The Debye temperature of crystals that contain tellurium: a screening study

Which of 10 crystals that contain tellurium has a Debye temperature of 180.78 K, within 0.90 K? We calculate the Debye temperature with PBE in the unnamed plane-wave code, one candidate at a time. From earlier calculations we already know the volume per atom of every candidate, as the following table shows.

```
candidate             volume per atom (Å³)
Cd2TeSe (R3m)                       32.920
CdPb2TeSe2 (Immm)                   29.495
Ga2Te2S (Cc)                        30.398
LiBiTe2 (R-3m)                      30.002
CdPb2Te2Se (P-3m1)                  31.273
CdTe (rock salt)                    28.725
ScInTeS2 (Imm2)                     33.714
GeSnTeSe (R3m)                      28.381
Cd6Te3Se2S (Cm)                     32.164
Zn3Hg3Te2Se3S (P31m)                28.245
```

For crystals that contain tellurium, earlier results suggest that the Debye temperature is mostly lower where the volume per atom is larger. We use this as a guide.

CdPb2Te2Se is the first candidate. Its result is 159.79 K. This is too low, so we move to a crystal with a smaller volume per atom: CdPb2TeSe2, with 29.495 Å³. It gives 169.08 K. Because the last result is too low, the next choice is Zn3Hg3Te2Se3S, a crystal with a smaller volume per atom (28.245 Å³). It gives 181.25 K. This crystal meets the target within the tolerance, and no further candidates need to be checked.